We look for the biaxial strain in the (010) plane at which the density of AlInO3 (Cm) reaches 5.359 g/cm³, within 0.010 g/cm³, and answer this with PBE calculations in VASP. At present the workflow accepts just the settings -1, 0, +1 and +2 %.

We begin with a run at 0 %, which gives 5.439 g/cm³.

The result so far is too high. Since stretching a crystal usually lowers its density, the search moves to +1 %, which gives 5.356 g/cm³. This falls within the tolerance, which completes the search in two runs.